The aim was a Poisson's ratio of 0.4060 for CdO (zinc blende), with a tolerance of 0.0020, reached by varying the share of Cd replaced by Zn. All runs were done in VASP 6.6.1 at the PBE level. Runs were available for 0, 25, 50, 75 and 100 %, and only for these.

The run at 100 % came first and yielded 0.3577. The value from the first run was too low. That run had used an extreme setting, so all remaining settings lay on one side of it, and 50 % came next, giving 0.3854. The last step went the right way but not far enough, so 25 %, further on, was run next. It gave 0.3991. Since the last step had not gone far enough, the search continued to 0 %. The result was 0.4067. Since this met the target within the tolerance, the search was complete after four runs. By interpolating between the runs, the setting for exactly 0.4060 was estimated at about 2.3 %.